Candidate search by minimum direct gap across crystals of space group P3m1 that contain nitrogen

To find which of 9 crystals of space group P3m1 that contain nitrogen reaches a minimum direct gap of 2.98 eV (within 0.06 eV), candidates were run one by one with HSE06 in the unnamed code. Structures used here had been relaxed beforehand with r2SCAN. Each candidate's mean atomic mass is available beforehand, as listed here.

| candidate | mean atomic mass (u) |
|---|---|
| GaAlN2 | 31 |
| TiCdN2 | 47 |
| CaTiN2 | 29 |
| ScAlInN3 | 38 |
| ZnGeN2 | 42 |
| TiZnN2 | 35 |
| MgTiN2 | 25 |
| Sc4InBN6 | 32 |
| Ga5InN6 | 46 |

Earlier results for crystals of space group P3m1 that contain nitrogen show that those with a higher mean atomic mass mostly have a smaller minimum direct gap. This guides the choice of candidates. A first calculation for TiZnN2 returns 2.49 eV. Next, Sc4InBN6, picked for its lower mean atomic mass of 32 u because the last value was too low. It returns 1.73 eV. The result for Sc4InBN6 moved away from the target, against the rule of thumb, so mean atomic mass is not all that counts. The search continues. With the result too low, the search moves to MgTiN2, whose mean atomic mass is 25 u, a lower value. It yields 2.99 eV. This is the crystal the search was looking for, so it ends here.